Volume per atom of CN (Pnnm) as a function of share of C replaced by Si, and where it meets the target

The question here is at which share of C replaced by Si the volume per atom of CN (Pnnm) reaches 8.838 Å³, within 0.300 Å³. I answered it with PBEsol calculations in VASP. Keep in mind that we can run it at 0, 25, 50, 75 and 100 %, and at no other setting.

At 100 %, the first calculation gave 12.556 Å³. The first run was at one end of the available settings, and its result came out too high. That leaves only the settings on one side, so the next run used 75 %, which gives 10.631 Å³. The linear estimate from the two latest runs is about 52 %. At 50 %, the nearest setting available, the result was 8.941 Å³. This result is close enough to 8.838 Å³, so no further runs are needed. The search took three runs in total.

The table below lists every run from the steps above, in the order they were done.

```
share replaced (%)  volume per atom (Å³)
100                               12.556
75                                10.631
50                                 8.941
```